For HfTiPb2O6 (Fm-3m), the volume per atom is to be brought to 14.00 Å³ within 0.02 Å³ by choosing the biaxial strain in the (001) plane. Runs use PBE+U in SIESTA. No setting other than 0, +0.75, +1.5 and +2.25 % can be run.

The first run, at +0.75 %, gives 13.72 Å³.

So far the result is too low. It is known that stretching a crystal usually gives it more volume. The search therefore moves to +2.25 %, which gives 14.00 Å³.

That meets the target of 14.00 Å³ within the tolerance, so no further runs are needed.